At which share of Fe replaced by Li does the maximum atomic spin moment of Fe (bcc) reach 2.19 μB, to within 0.01 μB? We answer this with PBEsol calculations in GPAW. All calculations start from structures relaxed with PBE. Runs are possible only at the following settings: 0, 3.12, 6.25 and 12.5 %.

We start at 6.25 % and obtain 2.28 μB. Too high so far, and with one point the direction is unknown. The run at 3.12 % gives 2.21 μB.

The step helped but did not go far enough. At 0 %, further along, the result is 2.19 μB. That meets the target: at 0 %, the result is 2.19 μB, after three runs in all.